Finding the volume per atom that gives Ag (diamond) a target pressure

At which volume per atom does the pressure of Ag (diamond) come to 3.6 GPa, within 0.4 GPa? Calculations with BLYP in the unnamed code answer the question. A run is possible at 28.51, 29.806, 31.102 and 33.694 Å³, and at no setting in between or beyond.

The first run, at 31.102 Å³, gives 1.1 GPa. The value so far is too low. Since a smaller volume means a higher pressure, the search moves to 29.806 Å³, which gives 2.6 GPa. A linear estimate from the last two runs puts the target near 28.9 Å³. We run at 28.51 Å³, the closest setting available, and obtain 4.4 GPa. No setting meets the target. The results at 28.51 Å³ and 29.806 Å³, two neighbouring settings, bracket 3.6 GPa, but neither lies within the tolerance. The closest is 28.51 Å³, with 4.4 GPa, and a straight line between the two results reaches the target at about 29.1 Å³.